Which of 13 crystals of two elements has a minimum optical phonon frequency of 28 cm⁻¹, within 7 cm⁻¹? We answer this by calculating the minimum optical phonon frequency with rev-vdW-DF2 in VASP 6.6.1, one candidate after the other. Earlier calculations have already provided the volume per atom of these candidates. They are listed here.

```
candidate  structure  volume per atom (Å³)
PbO           Pmn2_1                19.076
PbSe            Cmcm                28.696
PtTe2      CdI2 type                25.090
Al3Mo         I4/mmm                15.049
GeSe2      CdI2 type                22.958
ZnCl2      CdI2 type                21.170
BaSn2      CdI2 type                35.343
HfB2          P6/mmm                 9.864
SnS2       CdI2 type                23.005
HfTe2       P6_3/mmc                30.328
ReTe2           Pa-3                23.283
CoCl2           R-3m                19.937
BSe            P-3m1                16.406
```

For crystals of two elements, earlier results suggest that the minimum optical phonon frequency is mostly lower when the volume per atom is larger. The choice of candidates follows this trend.

For the first candidate, CoCl2, the calculation gives 159 cm⁻¹.

That is too high, so the next candidate has a larger volume per atom: PbSe, with 28.696 Å³. It gives 30 cm⁻¹.

Since this matches 28 cm⁻¹ within the tolerance, the search ends with this crystal.